I am looking for a crystal among 12 crystals that contain antimony whose density of states near the Fermi level is 0.55 states/eV per atom, give or take 0.02 states/eV per atom. Each candidate is calculated separately with PBEsol in GPAW. The table below lists the mean nearest-neighbour distance of each candidate from earlier calculations.

| candidate | structure | mean nearest-neighbour distance (Å) |
|---|---|---|
| ZnSiSb2 | P3m1 | 2.5748 |
| NiCuSb2 | P-3m1 | 2.5645 |
| Sb2CS | P6_3/mmc | 2.5653 |
| CrPtSb2 | P-3m1 | 2.7329 |
| SbO2F | P4/mmm | 1.9359 |
| TaGe2Sb | R3m | 2.6369 |
| AlBSbN | Pmm2 | 1.8862 |
| SrZn2Sb2 | P-3m1 | 2.8048 |
| Pd4Bi3Sb | P-6m2 | 2.7864 |
| Ga2SbBr | R-3m | 2.8562 |
| SnSb | P6/mmm | 3.0441 |
| Ca2SnSb | Amm2 | 3.0938 |

Earlier results for crystals that contain antimony show that those with a larger mean nearest-neighbour distance mostly have a higher density of states near the Fermi level. I used this to guide the choice.

First run: SrZn2Sb2, giving 0.04 states/eV per atom. Below the target, so next comes Ca2SnSb, whose mean nearest-neighbour distance is larger at 3.0938 Å. It gives 0.56 states/eV per atom. This crystal meets the criterion, so I stopped after two runs.